The question is which biaxial strain in the (110) plane brings the volume per atom of KRuO4 (I4_1/a) to 17.59 Å³, within 0.05 Å³. Calculations with PBEsol in Quantum ESPRESSO 7.5 answer it. The available settings are 0, +1.5, +3 and +4.5 %. No others can be run.

At 0 %, the first result is 16.60 Å³. The value so far is too low. It is known that stretching a crystal usually gives it more volume. This points to +1.5 %. The run there gave 16.91 Å³.

A straight line through the last two runs reaches the target near +4.8 %. The nearest available setting is +4.5 %. It gives 17.56 Å³. This is close enough to 17.59 Å³. The search is complete.

The runs are collected below. They are listed in the order they were carried out.

```
strain (%)  volume per atom (Å³)
0                          16.60
1.5                        16.91
4.5                        17.56
```